This entry records a search for the pressure at which VMoS4 (P-6m2) has a lattice parameter c of 11.880 Å, to within 0.020 Å. All runs use vdW-DF-cx in SIESTA 5.4.2. Only the settings 0, 0.5, 1, 1.5 and 2 GPa were available for the calculations.

The initial run at 0 GPa returned 11.971 Å. Given that pressure usually shortens the lattice parameters, a value that is too high indicates on which side the next setting should lie. Accordingly, 1 GPa was chosen and gave 11.798 Å. According to a linear estimate based on the last two runs, the target lies at about 0.53 GPa. The nearest possible setting is 0.5 GPa, and it gave 11.873 Å. The target is thus met within the tolerance, and the search concludes.

The runs described above are listed below in the order in which they were carried out.

| pressure (GPa) | c (Å) |
|---|---|
| 0 | 11.971 |
| 1 | 11.798 |
| 0.5 | 11.873 |